This search goes through 14 crystals of space group P6_3/mmc for a density of 10.06 g/cm³, within 0.30 g/cm³. PBE calculations in VASP treat one candidate at a time. Known mean atomic mass of the candidates:

| candidate | mean atomic mass (u) |
|---|---|
| Er3RuC | 123 |
| Ca3As | 49 |
| RbGe2Sb3 | 99 |
| Si3Pb | 73 |
| La2OF2 | 66 |
| CaSe | 60 |
| K | 39 |
| TaV3 | 83 |
| Nb2W | 123 |
| ZnOs2 | 149 |
| NaTa2 | 128 |
| Ru3B2 | 65 |
| In3Cl | 95 |
| Si3C | 24 |

Earlier results for crystals of space group P6_3/mmc show that those with a higher mean atomic mass mostly have a higher density. This guides the choice of candidate.

Si3Pb comes first. Its density is 5.75 g/cm³. Since the value is too low, RbGe2Sb3 is tried next for its higher mean atomic mass of 99 u. It gives 5.51 g/cm³. RbGe2Sb3 breaks the rule of thumb by moving away from the target. The mean atomic mass is not the only factor. The search continues from here. Since the value is too low, NaTa2 is tried next for its higher mean atomic mass of 128 u. It gives 10.43 g/cm³. That is too high, so the next candidate has a lower mean atomic mass: Er3RuC, at 123 u. It gives 10.14 g/cm³. This crystal meets the target of 10.06 g/cm³, and the search ends after four runs.